Target: an elastic constant C11 of 107.52 GPa, within 1.00 GPa, among 11 crystals that contain arsenic. Calculations run one candidate at a time, with GFN1-xTB in tblite 0.8.0.

Earlier calculations give the volume per atom of every candidate:

```
candidate   structure  volume per atom (Å³)
In4AsP3          P3m1                26.956
Al3In3AsP5       P3m1                23.851
In4AsP2N          R3m                24.433
Ga3AlAs4        P-4m2                23.415
Al4As2PN        P-42m                18.877
Al6AsP5            R3                21.442
Al2Ga4As5P       P3m1                22.916
GaInAsP         P-4m2                24.530
B4SbAsP2          R3m                13.355
AlGa7As6P2         R3                21.405
Al5InAsP5          R3                22.217
```

The choice follows earlier results for crystals that contain arsenic: those with a larger volume per atom mostly have a lower elastic constant C11.

The search begins with Al3In3AsP5, whose elastic constant C11 is 103.02 GPa. That is below the target, so the next candidate should have a smaller volume per atom: Ga3AlAs4, whose volume per atom is 23.415 Å³. It gives 87.77 GPa. Ga3AlAs4 breaks the rule of thumb: its result lies further from the target. The volume per atom does not settle everything, and the search continues. To raise the result, the next crystal has a smaller volume per atom: Al5InAsP5, at 22.217 Å³. Its calculation gives 114.23 GPa. The last two results give a linear estimate of about 22.521 Å³ for the volume per atom. Among the remaining crystals Al2Ga4As5P is closest, at 22.916 Å³. It gives 108.30 GPa. That matches the target of 107.52 GPa within the tolerance. Search done after four runs.